This section seeks, among 11 films that contain aluminium, one whose minimum direct gap is 3.749 eV within 0.090 eV. Each candidate is calculated in turn with PBE in VASP 6.6.1.

Values of the mean nearest-neighbour distance, known from earlier calculations, are collected below for all candidates.

```
candidate       crystal structure                     film  mean nearest-neighbour distance (Å)
Al3AsP2(100)               Pmn2_1                    5.9 Å                                2.373
Al4GaAs5(100)                Imm2                    6.1 Å                                2.467
TaAlO4(001)                  P2/c                    7.4 Å                                1.877
GaAlN2(100)                     –  10 Å, Al at the surface                                1.871
LaAlO3(100)                I4/mcm                    8.1 Å                                1.976
Al3Ga2As5(100)              I-4m2                    8.1 Å                                2.463
Al2GaP3(100)                I-4m2                    5.8 Å                                2.356
AlInS3(10-10)                 R-3                    5.5 Å                                2.273
AlSb(110)             zinc blende                    8.7 Å                                2.683
Al5AsP4(11-20)                R3m                    3.9 Å                                2.317
AlInAsP(11-20)                R3m                   10.3 Å                                2.458
```

The choice of the next candidate draws on earlier results for films that contain aluminium: there, a larger mean nearest-neighbour distance mostly accompanies a smaller minimum direct gap.

First, Al5AsP4(11-20) is calculated, giving a minimum direct gap of 2.256 eV. To bring the value up, the next candidate is LaAlO3(100), whose mean nearest-neighbour distance is smaller at 1.976 Å. The result is 3.776 eV. With this result inside the tolerance, the search among crystals ends after two runs.